For Sr2MgCu2Bi2O8 (I4/mmm), the pressure giving a mean nearest-neighbour distance of 2.1405 Å within 0.0010 Å is located with PBE+D3(BJ) calculations in VASP. The settings available for runs are limited to 0, 1.5, 3, 4.5 and 6 GPa.

The first run, at 0 GPa, gives 2.1428 Å.
It is known that pressure usually brings the atoms closer together. With the current value too high, 3 GPa was therefore chosen next, and 2.1332 Å was obtained.
A run at 1.5 GPa, between 0 GPa and 3 GPa where the target lies, yields 2.1380 Å.
The search ends without a match. The results for 0 GPa and 1.5 GPa, which are adjacent settings, bracket 2.1405 Å, yet both fall outside the tolerance. 0 GPa comes closest, at 2.1428 Å. Linear interpolation places the target at roughly 0.7 GPa.